Which of 9 films that contain oxygen has an electron affinity of 3.13 eV, within 0.10 eV? The electron affinity is calculated for one candidate at a time, with PBE in Quantum ESPRESSO. Known band gaps from earlier calculations, listed by candidate:

| candidate | crystal structure | film | band gap (eV) |
|---|---|---|---|
| Sr2HfSnO6(100) | I4/m | 8.7 Å | 2.462 |
| BaO2(001) | I4/mmm | 10.4 Å | 2.470 |
| GeSnO4(100) | P-42_1m | 9.3 Å | 1.457 |
| GeO2(110) | rutile | 9.5 Å | 1.215 |
| SnO2(100) | P4_2/nmc | 7.2 Å | 0.380 |
| HfGeO4(001) | I4_1/a | 10.6 Å | 3.487 |
| SiCO4(010) | – | 8 Å, O at the surface | 5.577 |
| MgHf2O5(010) | Cmcm | 10.4 Å | 3.595 |
| NbVO5(100) | Pmn2_1 | 7.4 Å | 2.135 |

Earlier results for films that contain oxygen show a trend. Those with a larger band gap mostly have a smaller electron affinity. This guides the choice of the next candidate. Candidate 1 is GeO2(110). The calculated electron affinity is 6.42 eV. Too high. So the next pick has a larger band gap. MgHf2O5(010), with 3.595 eV, gives 3.50 eV. The value is too high, so the search moves to a larger band gap. SiCO4(010) has 5.577 eV, and its result is 2.93 eV. No crystal found. Expected band gap: between 3.595 eV and 5.577 eV, going by the results and the rule used to guide the search. No candidate left to try lies in that interval. Best result was SiCO4(010), with 2.93 eV.